The question addressed by these PBE calculations in VASP is at which pressure the lattice parameter a of BaTiO3 (cubic perovskite) equals 4.0174 Å, within a tolerance of 0.0020 Å. Only the settings 0, 2, 4 and 6 GPa were available for the runs.

The search begins at 0 GPa, with a result of 4.0331 Å. At this point the result is too high. It is known that pressure usually shortens the lattice parameters. This points the search toward 4 GPa, where the value is 4.0017 Å. A linear estimate from the last two results places the target near 2.0 GPa, so the next run is at 2 GPa, the closest available setting. It yields 4.0170 Å. This is within the tolerance of the target, so the search ends here.